Among 11 crystals of space group R-3m that contain selenium, a crystal is sought whose density equals 6.45 g/cm³, within 0.10 g/cm³. Each candidate is calculated in turn with r2SCAN in VASP.

The table below gives the mean atomic mass of each candidate, which is available in advance.

| candidate | mean atomic mass (u) |
|---|---|
| Mg4SnSe3S2 | 52 |
| CsYSe2 | 95 |
| Cd5Te2Se3 | 105 |
| Li3AgSe2 | 48 |
| Cs4SeS | 107 |
| CdSnSe2 | 97 |
| LiSbSe2 | 72 |
| Sn5Te3Se2 | 113 |
| Sn5Te2Se3 | 109 |
| GeBi2Te2Se2 | 129 |
| Ge2SeS | 64 |

Previous results show a trend within crystals of space group R-3m that contain selenium: a higher mean atomic mass mostly goes with a higher density. The search uses this to choose. The first candidate is Cd5Te2Se3, with a calculated density of 6.97 g/cm³. Too high a result leads to CsYSe2, a candidate with a lower mean atomic mass (95 u). The calculation gives 4.83 g/cm³. Because the last result is too low, CdSnSe2 is chosen next for its higher mean atomic mass, 97 u. It yields 6.40 g/cm³. The result matches the target of 6.45 g/cm³ within the tolerance, so this is the crystal that was looked for.